For ScAg4 (I4/m), find the pressure that gives a volume per atom of 16.719 Å³, to within 0.050 Å³. You compute each setting with PBEsol in VASP. You can run the calculation only at 0, 2, 4, 6 and 8 GPa.

You start at 6 GPa and obtain 16.382 Å³. The current value is too low. From physics we know that pressure lowers the volume per atom, so 2 GPa is the sensible next choice. It yields 16.885 Å³. A straight line through the two latest points meets the target at roughly 3.3 GPa. At 4 GPa, the nearest setting, the result is 16.621 Å³. The target of 16.719 Å³ lies between the results for 2 GPa and 4 GPa, which are neighbours among the available settings. Neither result falls within the tolerance, so the search ends without a match. The closest is 4 GPa with 16.621 Å³, and linear interpolation puts the target at about 3.3 GPa.